**Selecting from films with (110) faces that contain molybdenum by surface energy**

Among 13 films with (110) faces that contain molybdenum, we look for a surface energy of 2.24 J/m², allowing 0.05 J/m². Candidates are calculated one after another with PBEsol in Quantum ESPRESSO 7.5. The table below lists the mean nearest-neighbour distance for every candidate, taken from earlier calculations.

```
candidate      crystal structure    film  mean nearest-neighbour distance (Å)
IrMoO5(110)                 Amm2   6.8 Å                                1.793
PdPt3Mo2(110)               Pmm2   9.0 Å                                2.628
Ta2W2Mo3(110)               C2/m  13.1 Å                                2.661
TiMoN(110)                I4_1md   4.4 Å                                1.949
MoB4(110)                   Immm  10.1 Å                                1.830
W3Mo2(110)                  C2/m   8.4 Å                                2.588
W5Mo2(110)                  C2/m  12.9 Å                                2.641
WMoN(110)                   Imma   4.5 Å                                1.978
Nb2WMo2(110)                C2/m  12.7 Å                                2.651
Mo(110)                      bcc  11.1 Å                                2.636
WMoSi4(110)                 Cmme   7.8 Å                                2.462
Ti2AlMo(110)             Heusler   4.4 Å                                2.570
MoB(110)                I4_1/amd   6.6 Å                                1.997
```

Earlier results for films with (110) faces that contain molybdenum show that those with a larger mean nearest-neighbour distance mostly have a higher surface energy, which guides our choice among them. The first candidate is W3Mo2(110), with a surface energy of 3.60 J/m². The value is above the target. The next candidate should have a smaller mean nearest-neighbour distance. TiMoN(110) has 1.949 Å, and it gives 3.00 J/m². The result is above the target. Next is IrMoO5(110), with a smaller mean nearest-neighbour distance of 1.793 Å, giving 1.15 J/m². A linear estimate from the last two points suggests a mean nearest-neighbour distance near 1.885 Å. Of those left, MoB4(110), at 1.830 Å, comes closest and yields 2.29 J/m². This crystal fits the search, and no further candidates need to be checked.